This entry documents a search among 14 crystals that contain titanium for a mean nearest-neighbour distance of 1.831 Å (tolerance 0.030 Å), evaluating candidates individually with PBEsol in CP2K 2026.2. The following table gives the known mean atomic mass for all candidates.

```
candidate    structure  mean atomic mass (u)
Sr2TiIrO6         I4/m                  51.1
HfTiN2              Cm                  63.6
TiNi2Sb       P6_3/mmc                  71.8
TiNi         CsCl type                  53.3
Ti3Ni3SiGe2      P-62m                  54.8
Ba2ZrTiO6        Fm-3m                  51.0
TiFe2Sn        Heusler                  69.6
TiSi2GeO8         Immm                  25.4
Zr3TiSe8         I-42m                  79.4
TiWO5             I4mm                  44.5
ZrTiO4            C2/m                  33.8
Ti3Pt3SiGe2     C222_1                 100.2
TiW2N3          I4/mmm                  76.3
ZrTiSi4           Amm2                  41.9
```

Earlier results for crystals that contain titanium show that those with a higher mean atomic mass mostly have a larger mean nearest-neighbour distance. This guides the choice of the next candidate.

1. The search starts with Ba2ZrTiO6, which gives 2.183 Å.
2. To bring the result down, a crystal with a lower mean atomic mass is chosen, namely TiSi2GeO8 at 25.4 u, and it yields 1.825 Å.

TiSi2GeO8 gives 1.825 Å, which meets the target of 1.831 Å, after two runs.